Finding the share of In replaced by Ga that gives InSb (zinc blende) a chosen density

At which share of In replaced by Ga does the density of InSb (zinc blende) reach 5.57 g/cm³, within 0.01 g/cm³? We answer this with PET-OMAD-S calculations in UPET 0.3.1. The calculations cover only the settings 0, 25, 50, 75 and 100 %.

The search opens with a run at 0 %. It yields 5.68 g/cm³. With the first run at the outermost setting and its value too high, all remaining settings lie on a single side. The calculation therefore continues with 50 %, which yields 5.64 g/cm³. We continue in the same direction, since the last step does not go far enough, and run at 100 %. This gives 5.58 g/cm³. The value falls within the tolerance, which concludes the search.